At which pressure does the lattice parameter a of TiC (rock salt) come to 4.4076 Å, within 0.0020 Å? This was determined from MEAM calculations in LAMMPS 22 Jul 2025. Within this study, runs can be made at 0, 2, 4 and 8 GPa and at no other setting.

We started at 0 GPa, which gives 4.4200 Å. At this stage the result was too high. It is known that pressure usually shortens the lattice parameters, so 4 GPa was chosen next, giving 4.3965 Å. The linear estimate from the last two runs is about 2.1 GPa. Choosing the nearest setting, 2 GPa, gives 4.4080 Å. Since this result is within the tolerance, no further runs were needed. In total, the search took three runs.